Here the goal is a formation energy of -0.4586 eV/atom, to within 0.0500 eV/atom, and the candidates are 13 crystals that contain molybdenum. Using LDA in VASP 6.6.1, we calculate them one at a time.

The table below collects the volume per atom of each candidate, taken from earlier calculations.

| candidate | structure | volume per atom (Å³) |
|---|---|---|
| Zr2MoC2N | P3m1 | 11.41 |
| W3Mo2 | C2/m | 15.36 |
| Ta3Mo5 | Im-3m | 15.85 |
| NbMoSi4 | Cmmm | 13.75 |
| TiMoSi2 | Pmmm | 13.81 |
| WMo7 | P2/m | 15.19 |
| MoAs2 | I4/mmm | 15.52 |
| ScTi6Mo | P-6m2 | 16.43 |
| ZrMoN2 | P4/mmm | 10.64 |
| Sr4Cr2WMoO12 | I4/mmm | 11.51 |
| Ta2GaMo | Heusler | 15.95 |
| TaWMoAs2P | Cm | 15.54 |
| VMoN2 | P3m1 | 8.99 |

Past results for crystals that contain molybdenum point the way, since a larger volume per atom in these crystals has mostly come with a higher formation energy. The search begins with VMoN2, giving -1.1986 eV/atom. The value lies below the target. A crystal with a larger volume per atom should help, so Zr2MoC2N (11.41 Å³) is next, giving -0.9335 eV/atom. A linear estimate from the last two results points to a volume per atom near 15.75 Å³. Of those still untested, Ta3Mo5 is closest at 15.85 Å³, and it comes out at -0.1617 eV/atom. A straight line through the last two results puts the target at a volume per atom of about 14.14 Å³. Of the crystals left, TiMoSi2 comes closest, at 13.81 Å³, and it gives -0.4239 eV/atom. That matches the target of -0.4586 eV/atom, so this crystal is the one the search was after.